The aim was to find the strain along [111] under uniaxial stress at which BAs (zinc blende) attained a volume per atom of 13.284 Å³ within 0.020 Å³. Calculations were performed with GFN1-xTB in tblite. Only the settings 0, +1.2, +2.4 and +3.6 % were available for the calculations.

The first run, at 0 %, gave 13.058 Å³. The next step followed from the fact that stretching a crystal usually gives it more volume. Given that the value so far was too low, +2.4 % was evaluated and produced 13.296 Å³. With this value within the tolerance, the search ended.